# Identification among films with (001) faces of a crystal with a given electron affinity

Which of 10 films with (001) faces has an electron affinity of 3.5 eV, to within 0.1 eV? Candidates are calculated one after another with PBE in VASP.

The table below shows the mean nearest-neighbour distance of each candidate, as obtained in earlier calculations.

```
candidate    crystal structure                   film  mean nearest-neighbour distance (Å)
ZnSnO3(001)               C2/m                 12.0 Å                                 1.97
ZnO(001)             rock salt                 13.0 Å                                 2.16
LaInO3(001)               Pnma                  8.7 Å                                 2.20
MgGeO3(001)               C2/c                  5.1 Å                                 1.80
TlCl(001)            rock salt                  9.8 Å                                 3.18
CsCl(001)            rock salt                  7.1 Å                                 3.45
Nb3N5(001)                Cmcm                 15.5 Å                                 1.97
ZnS2(001)                 Pa-3                  6.0 Å                                 2.20
SiO2(001)                    –  9 Å, O at the surface                                 1.60
GeO2(001)                 Pa-3                  7.1 Å                                 1.84
```

Previous results for films with (001) faces suggest that the electron affinity is mostly smaller when the mean nearest-neighbour distance is larger, and the candidates are chosen accordingly.

ZnO(001) is taken as the starting candidate, and its electron affinity is found to be 4.5 eV. With the value too high, LaInO3(001) is chosen next for its larger mean nearest-neighbour distance of 2.20 Å. The calculation returns 3.5 eV. This crystal therefore meets the target of 3.5 eV within the tolerance and is the one sought.